This search concerns SiS2 (I-42d). We want its volume per atom to come to 22.001 Å³, within 0.050 Å³, by choosing the biaxial strain in the (001) plane. Each setting is calculated with r2SCAN in VASP 6.6.1. Settings in between cannot be run. The allowed settings are -4.5, -3, -1.5 and 0 %.

We start at 0 %. The result is 22.281 Å³. So far the result is too high. Since stretching a crystal usually gives it more volume, we move to −1.5 %. The result is 21.968 Å³. The tolerance is met. The search took two runs in total. Interpolation gives a finer answer. Exactly 22.001 Å³ would need about −1.34 %.